This search looks for the biaxial strain in the (010) plane at which CdHg3O4 (Pm) has a mean nearest-neighbour distance of 2.065 Å, within 0.001 Å. Each run uses PET-MAD-S 1.6+D3(BJ) in UPET 0.3.1. Runs are available only at -2, -1, 0, +1 and +2 %.

At 0 %, the first run gives 2.057 Å. So far the result is too low. Because stretching a crystal usually moves its atoms apart, the search moved to +1 %. That run gave 2.061 Å.

The last two runs, joined by a straight line, point to about +2.0 %. The next run is at +2 %, the nearest setting. It gives 2.065 Å. The search finished after three runs. The last result is within the tolerance.

The runs are summarized in the table below. They appear in the order in which they were carried out.

| strain (%) | mean nearest-neighbour distance (Å) |
|---|---|
| 0 | 2.057 |
| 1 | 2.061 |
| 2 | 2.065 |